# Searching crystals of space group Cmmm for a target Debye temperature

The aim is to find, among 14 crystals of space group Cmmm, a crystal with a Debye temperature of 574.20 K, accepted within 10.00 K. Each candidate is calculated separately with MACE-MPA-0, using MACE 0.3.16. The search is guided by the mean atomic mass, which is known for each candidate and listed here.

```
candidate,mean atomic mass (u)
ZnFe5,57
YCoNi4,64
Fe5Ni,56
NaLaZr2O6,44
TaRuO4,58
ScSbO4,38
Bi4TeSO4,106
Hf3NbO8,63
LuNbO4,55
ZrV3N4,38
HfSiGeSnO8,44
CoW7,168
YTaO4,56
Ti2Sn3O10,41
```

Previous results for crystals of space group Cmmm point to a common trend, in which candidates with a higher mean atomic mass mostly have a lower Debye temperature. This trend is used to pick the next candidate. Starting with LuNbO4, the calculated Debye temperature is 470.19 K. Since the value is too low, a candidate with a lower mean atomic mass is chosen next. This is ScSbO4, whose mean atomic mass is 38 u, and its result is 578.27 K. The search is complete after two runs, because this crystal matches the target within the tolerance.